Aim: among 11 crystals of space group P-3m1, find one with a shear modulus of 52.46 GPa, within 6.00 GPa. Candidates are calculated one by one with PBEsol in Quantum ESPRESSO 7.5. From earlier calculations, the candidates have the following mean nearest-neighbour distances:

| candidate | mean nearest-neighbour distance (Å) |
|---|---|
| SrAg2S2 | 2.6713 |
| Zr2SN2 | 2.2572 |
| AlGa2N3 | 2.0728 |
| CsAu3Se2 | 2.6551 |
| Cs2RbCl3 | 3.4428 |
| SrCd2Sb2 | 2.9588 |
| Y3MgTl2 | 3.1513 |
| Be2AlRh3 | 2.4199 |
| La2SeO2 | 2.5341 |
| VMoC2 | 2.1230 |
| SrAl2C2 | 2.2261 |

For crystals of space group P-3m1, earlier results suggest that the shear modulus is mostly lower where the mean nearest-neighbour distance is larger, so the choice follows the mean nearest-neighbour distance. First up is Be2AlRh3, at 116.08 GPa. To come down, the next choice is SrAg2S2, whose mean nearest-neighbour distance of 2.6713 Å is larger. It gives 26.96 GPa. From the last two results, a straight line points to a mean nearest-neighbour distance near 2.5994 Å. CsAu3Se2 is nearest among those left, with 2.6551 Å, and gives 6.49 GPa. Moving away from the target, CsAu3Se2 shows that mean nearest-neighbour distance is not the only factor. The search goes on. To go up, the next choice is La2SeO2, whose mean nearest-neighbour distance of 2.5341 Å is smaller. It gives 51.15 GPa. That matches the target of 52.46 GPa, so this is the crystal sought, found after four runs.